Calculations with PBE in GPAW 26.7.0 were used to find the pressure giving Al2SbP (R3m) a lattice parameter a of 4.1175 Å, within 0.0020 Å. The set of settings was fixed in advance at 0, 0.5, 1 and 2 GPa, so runs could be made at these values only.

At 0 GPa, the first run gave 4.1395 Å.

The value so far was too high. Since pressure usually shortens the lattice parameters, the next run used 1 GPa, which gave 4.1171 Å.

With this the target was reached within the tolerance. The search took two runs in total.

Interpolating between the runs gave about 0.982 GPa for exactly 4.1175 Å.